At what share of Mg replaced by Zn does the band gap of Mg4SiSnO8 (F-43m) come to 2.654 eV, within 0.100 eV? This is settled by calculations with the unnamed code using r2SCAN. Because runs can be performed only at 0, 25, 50, 75 and 100 %, the discussion that follows is confined to these settings.

The search begins at 25 %, where the result is 3.016 eV. Being too high, the value calls for a second run to find the direction, and at 75 % this yields 2.296 eV. On a linear estimate the target lies at about 50 %, and at 50 %, the nearest setting available, one obtains 2.624 eV. As this result falls within the tolerance around the target of 2.654 eV, the search stopped at this point.

Each of the calculations discussed above is listed in the table that follows, in the order in which it was run.

\begin{tabular}{lr}
\hline
share replaced (\%) & band gap (eV) \\
\hline
25 & 3.016 \\
75 & 2.296 \\
50 & 2.624 \\
\hline
\end{tabular}